# The biaxial strain in the (0001) plane that brings TiNiCl6 (R3) to the wanted density

At what biaxial strain in the (0001) plane does TiNiCl6 (R3) reach a density of 2.869 g/cm³, to within 0.010 g/cm³? I run rev-vdW-DF2 calculations in VASP 6.6.1 to answer that. I can run the calculations at -3, -1.5, 0, +1.5 and +3 % and at no other settings.

The first result, at 0 %, is 3.004 g/cm³. The value so far is too high. Since stretching a crystal usually lowers its density, I move to +1.5 %, which gives 2.932 g/cm³. A straight line through the last two results points to about +2.8 %. I run +3 %, the closest setting available, and it gives 2.864 g/cm³. That is within the tolerance, and the search stops here.